At which biaxial strain in the (0001) plane does the band gap of SiO2 (P3_121) come to 5.84 eV, within 0.01 eV? Calculations with PBEsol, run in VASP, are used to answer this. Runs are restricted to the settings -3, -2, -1 and 0 %.

At 0 %, the first result is 5.70 eV. An extreme setting was used first and produced a result below the target. Only one side of the range is left to search. −1 % gave 5.74 eV. A linear estimate from the last two runs puts the target near −3.5 %. The closest setting available is −3 %, which gives 5.84 eV. The target is reached within the tolerance, and the search is stopped.